Which of 12 crystals that contain aluminium has a formation energy of -2.710 eV/atom, within 0.100 eV/atom? The formation energy is calculated with SevenNet-0 in SevenNet, one candidate at a time. Earlier calculations give the volume per atom of each candidate, listed below.

| candidate | volume per atom (Å³) |
|---|---|
| TaAlO4 (P-4m2) | 9.97 |
| AlBiO3 (Imma) | 11.04 |
| YAlN2 (P3m1) | 14.64 |
| MgZnAl3GaO8 (R3m) | 9.99 |
| BaAl2SnO6 (I-42m) | 11.41 |
| YScAl2N4 (Cm) | 11.17 |
| Zn2Al3GaO8 (R-3m) | 10.02 |
| Al2GaP3O12 (C2) | 13.72 |
| SmMn2AlAs (I4mm) | 17.11 |
| Al2SbAs (R3m) | 26.60 |
| AlCuAg (half-Heusler) | 17.46 |
| Al2In3Sb5 (Imm2) | 33.94 |

Previous calculations on crystals that contain aluminium show a tendency for the formation energy to be higher when the volume per atom is larger, and this informs the selection.

Starting with YScAl2N4, the result is -1.376 eV/atom.

The result exceeds the target, so the search turns to a smaller volume per atom. With TaAlO4, whose volume per atom is 9.97 Å³, the value is -2.721 eV/atom.

This crystal is the one sought, and the search ends here.